At which share of Se replaced by Te does the formation energy of ZrTiSe4 (single layer) reach -1.22 eV/atom, within 0.02 eV/atom? To answer this I ran calculations with SevenNet-0 in SevenNet. The calculations can only be carried out at 0, 25, 50, 75 and 100 %, so the answer is limited to these settings.

At 50 %, the first calculation gave -1.02 eV/atom.

The result is too high, but a single run cannot indicate the direction. A second run at 75 % gave -0.92 eV/atom.

This step went in the wrong direction, so I tried 25 % on the other side. The result was -1.15 eV/atom.

Drawing a straight line through the last two results, one arrives at about 10 %. The closest setting available is 0 %, and it gave -1.22 eV/atom.

With this result the target is met within the tolerance, after four runs.